Biaxial strain in the (11-20) plane as a means of setting the mean nearest-neighbour distance of Al2BiP (P3m1)

The aim is to identify the biaxial strain in the (11-20) plane for which Al2BiP (P3m1) exhibits a mean nearest-neighbour distance of 2.491 Å within 0.001 Å. The calculations employ PBEsol as implemented in VASP. Runs could be performed exclusively at 0, +0.8, +1.6 and +2.4 %, and no intermediate settings were considered.

A first calculation is made at +2.4 %, giving 2.506 Å. The value obtained so far is too high. Since stretching a crystal usually moves its atoms apart, the next run used +1.6 %, which gave 2.498 Å. From a linear estimate through the last two points, the target is expected near +0.90 %. We therefore run at +0.8 %, the closest available setting, and obtain 2.491 Å. This value lies within the tolerance, and the search therefore ends after three runs.

The runs described above are listed below in the order in which they were carried out.

| strain (%) | mean nearest-neighbour distance (Å) |
|---|---|
| 2.4 | 2.506 |
| 1.6 | 2.498 |
| 0.8 | 2.491 |